At what strain along [001] under uniaxial stress is the density of GaInCu2O4 (Pmma) equal to 6.130 g/cm³, within 0.006 g/cm³? We answer with SevenNet-0+D3(BJ) runs in SevenNet 0.13.0. Only the settings 0, +1.5, +3 and +4.5 % can be used for runs.

At 0 %, the first run gives 6.208 g/cm³. The value is too high. We know that stretching a crystal usually lowers its density, so +3 % is the setting to try, and it yields 6.130 g/cm³. Close enough to 6.130 g/cm³, within the tolerance. Done.